Screening films that contain cobalt for a chosen net spin moment per atom

Among 11 films that contain cobalt, we seek one whose net spin moment per atom is 0.72 μB, to within 0.04 μB. Each candidate is calculated in turn with LDA, using GPAW 26.7.0. The structures on which these results rest had been relaxed with PBEsol beforehand.

The table below lists the density of states near the Fermi level of the candidates, as obtained in earlier calculations.

| candidate | crystal structure | film | DOS within 0.2 eV of the Fermi level (states/eV per atom) |
|---|---|---|---|
| CoPd(100) | – | 8 Å, Pd at the surface | 1.135 |
| CoCu5Pt(010) | Cm | 6.5 Å | 0.750 |
| AlCo2Pt(110) | – | 8 Å, Pt at the surface | 1.270 |
| Fe2CoPd(110) | P4/mmm | 3.8 Å | 0.836 |
| CoNi(110) | P4/mmm | 10.3 Å | 1.296 |
| Co2PBr(11-20) | P-6m2 | 4.8 Å | 0.802 |
| SrCo2As2(101) | I4/mmm | 7.4 Å | 0.571 |
| Co2Cu3(001) | Immm | 6.3 Å | 1.369 |
| Co4SiGe(010) | P2_1/m | 3.7 Å | 1.306 |
| InCo2Au(100) | – | 7 Å, Co at the surface | 1.685 |
| MnCoMoB4(001) | – | 12 Å, Mn at the surface | 0.469 |

For films that contain cobalt, earlier results indicate that the net spin moment per atom is mostly larger where the density of states near the Fermi level is higher. The choice of candidate is guided accordingly.

Starting with AlCo2Pt(110), we obtain 0.56 μB. Too low a value calls for a higher density of states near the Fermi level. The next candidate is Co2Cu3(001), at 1.369 states/eV per atom, and it yields 0.74 μB. The value is within the tolerance of the target, and this crystal is the one sought.